Here the search runs over 10 crystals that contain gallium: the aim is a Grüneisen parameter of 1.37, within 0.06, and each candidate is calculated on its own with PET-OMAD-S in UPET.

For each candidate, the bulk modulus has already been calculated. Those values are as follows.

```
candidate,structure,bulk modulus (GPa)
GaIr,CsCl type,220
GaAlP2,I-42d,81
Ga2InP3,P3m1,72
ZnGa2S4,I-4,46
Al2GaN3,I4/mmm,252
GaInP2,R3m,70
GaAuO2,P6_3/mmc,167
Li2GaPd,F-43m,73
GaInP2,P3m1,69
Ga3AsN2,I-4m2,123
```

Earlier results for crystals that contain gallium show that those with a higher bulk modulus mostly have a larger Grüneisen parameter as well, which helps to guide the choice. The search opens with ZnGa2S4, and the result is 0.56. That is too low, so the next candidate should have a higher bulk modulus: Ga3AsN2, with 123 GPa. It gives 0.89. A straight line through the last two results puts the target at a bulk modulus of about 235 GPa. The nearest of the remaining candidates is GaIr, at 220 GPa, and it gives 2.42. From the last two results, the linear estimate is a bulk modulus of about 153 GPa. GaAuO2 comes nearest among those not yet tried, with 167 GPa, and gives 1.40. At 1.40, GaAuO2 is close enough to 1.37, so the search ends after four runs.